Using optB88-vdW in VASP, we searched for the strain along [0001] under uniaxial stress at which the uniaxial stress of Ti (P6/mmm) came to -2.63 GPa, within 0.40 GPa. Because runs were possible at -1.5, -0.75, +0.75 and +1.5 % only, the search was restricted to this set of settings.

The first run, at +0.75 %, gave 1.62 GPa.

At this point the value was too high. From physics, more stretching needs more tensile stress. Following this, -1.5 % was run next and gave -3.48 GPa.

Because the target lay between the values at -1.5 % and +0.75 %, the next run was placed at -0.75 %, in between, and it gave -1.70 GPa.

The search stopped with no setting inside the tolerance. Between the neighbouring settings -1.5 % and -0.75 % the result passed -2.63 GPa, but neither point was near enough. The closest was -1.5 %, which gave -3.48 GPa. Drawing a straight line between the two results gave roughly -1.14 % for the target.